## Search over biaxial strain in the (001) plane for a chosen density of Cs2AgSbBr6 (Fm-3m)

A density of 4.72 g/cm³, within 0.01 g/cm³, is targeted for Cs2AgSbBr6 (Fm-3m) by varying the biaxial strain in the (001) plane. All runs were made in GPAW with r2SCAN. Calculations can be carried out at -3, -2, -1 and 0 % only.

At 0 %, a value of 4.55 g/cm³ is obtained.

The value so far is too low. Since stretching a crystal usually lowers its density, the next run uses -1 %, which gives 4.61 g/cm³.

The linear estimate based on the last two points is about -2.8 %. Since -3 % is the nearest setting that can be used, it was run next and yields 4.72 g/cm³.

The target of 4.72 g/cm³ is thus met within tolerance, and the search stops here.